### The lattice parameter a across crystals of space group I2_12_12_1 and how to locate a target value

Using VASP with PBE, we calculate the lattice parameter a of one candidate at a time until one of the 10 crystals of space group I2_12_12_1 comes within 0.02 Å of 5.90 Å.

Here are the candidates together with their known mean atomic mass.

```json
[
  {"candidate": "ZnSiAsP", "mean atomic mass (u)": 49.84},
  {"candidate": "GaCuAsBr", "mean atomic mass (u)": 72.02},
  {"candidate": "AlAgSeS", "mean atomic mass (u)": 61.47},
  {"candidate": "GaBSbP", "mean atomic mass (u)": 58.32},
  {"candidate": "InBAsP", "mean atomic mass (u)": 57.88},
  {"candidate": "AlCuAsBr", "mean atomic mass (u)": 61.34},
  {"candidate": "GaAgSeS", "mean atomic mass (u)": 72.16},
  {"candidate": "AlGa3Sb2P2", "mean atomic mass (u)": 67.70},
  {"candidate": "Zn3Sn2PbAs2P4", "mean atomic mass (u)": 76.21},
  {"candidate": "ZnPbAsP", "mean atomic mass (u)": 94.62}
]
```

For crystals of space group I2_12_12_1, earlier results give a useful rule: the mean atomic mass and the lattice parameter a mostly rise together, so a higher mean atomic mass points to a larger lattice parameter a. We let this guide the search.

The first candidate is Zn3Sn2PbAs2P4, and its lattice parameter a comes out as 5.84 Å. Too low. We therefore choose ZnPbAsP, with a higher mean atomic mass of 94.62 u, and obtain 5.89 Å. This crystal is the one we were looking for, since its result lies within the tolerance of the target.